I want to find the share of Se replaced by S at which Zn4TeSe3 (Amm2) has a transverse speed of sound of 2.78 km/s, within 0.01 km/s. For this, I run Stillinger-Weber calculations in LAMMPS. The set of settings I can compute is fixed to 0, 33.3, 66.7 and 100 %, and no other setting can be checked.

I start at 0 %. The result is 2.50 km/s.

The first run, at the extreme end of the available settings, gave a result that was too low, so only the settings on one side of it remain. I continue with 66.7 %, which gives 2.71 km/s.

The linear estimate from the last two runs is about 89 %. The closest setting is 100 %. It gives 2.78 km/s.

The result lies within the tolerance. I end the search after three runs.